Searching among films that contain yttrium for a target surface energy

Here we search 13 films that contain yttrium for a surface energy of 1.19 J/m² within 0.08 J/m². We run PBE calculations in Quantum ESPRESSO, one candidate after the other. For each candidate, the mean nearest-neighbour distance is known from previous calculations. We list these values first.

| candidate | crystal structure | film | mean nearest-neighbour distance (Å) |
|---|---|---|---|
| Y2HfO5(001) | Cmcm | 10.9 Å | 2.10 |
| YScN2(110) | P4/mmm | 16.5 Å | 2.29 |
| YAgPb(10-10) | P-62m | 6.5 Å | 2.99 |
| YScAlN3(11-20) | P3m1 | 4.8 Å | 2.05 |
| Y2O3(0001) | R-3c | 10.0 Å | 2.17 |
| YAlPd(10-10) | P-62m | 6.2 Å | 2.71 |
| YCo2B2(101) | I4/mmm | 6.6 Å | 2.11 |
| Y2Cl3(010) | C2/m | 3.8 Å | 2.62 |
| Y4CdAs4S(11-20) | R3m | 6.8 Å | 2.68 |
| YSc4N5(100) | C2/m | 18.8 Å | 2.17 |
| YNi(001) | Pnma | 5.5 Å | 2.57 |
| YSc2AlN4(11-20) | R3m | 4.8 Å | 2.01 |
| YS(001) | rock salt | 13.8 Å | 2.71 |

For films that contain yttrium, earlier results give a useful rule: the mean nearest-neighbour distance and the surface energy mostly move in opposite directions, so a larger mean nearest-neighbour distance points to a lower surface energy. We let this guide the search.

For YSc4N5(100), our first candidate, the calculation gives 2.78 J/m². That is too high, so we turn to a crystal with a larger mean nearest-neighbour distance: YS(001), with 2.71 Å. It gives 0.52 J/m². From the last two results, a straight line suggests a mean nearest-neighbour distance of roughly 2.55 Å. Among the candidates still open, YNi(001) is closest with 2.57 Å. It gives 1.20 J/m². This result agrees with 1.19 J/m² within the tolerance, and the search ends with this crystal after three runs.